Picking one of the crystals of space group I4/m by its mean nearest-neighbour distance

We look for a mean nearest-neighbour distance of 2.09 Å, within 0.03 Å, among 10 crystals of space group I4/m. The mean nearest-neighbour distance is calculated with PET-OMat-S in UPET, one candidate at a time. We do not need to calculate the mean atomic mass. It is known for all candidates:

```
candidate,mean atomic mass (u)
Nb5S4,65.86
Tl2Te5,149.54
Ga2Te5,111.06
Ca2MgMoO6,29.64
CoAu4,169.36
In2Te5,123.95
Ca2ScTaO6,40.21
Nb4N5,49.07
Fe4W,81.44
Sr2MgWO6,47.94
```

To choose, we use what earlier results show for crystals of space group I4/m. Those with a higher mean atomic mass mostly have a larger mean nearest-neighbour distance as well.

First candidate: Ga2Te5. Its mean nearest-neighbour distance is 2.73 Å.

We are above the target. So we look for a lower mean atomic mass. Ca2MgMoO6, at 29.64 u, gives 2.04 Å.

A linear estimate through the last two points gives a mean atomic mass of about 35.54 u. Among the remaining crystals, Ca2ScTaO6 is nearest (40.21 u). We get 2.10 Å.

That is close enough to 2.09 Å. This crystal is the one we wanted.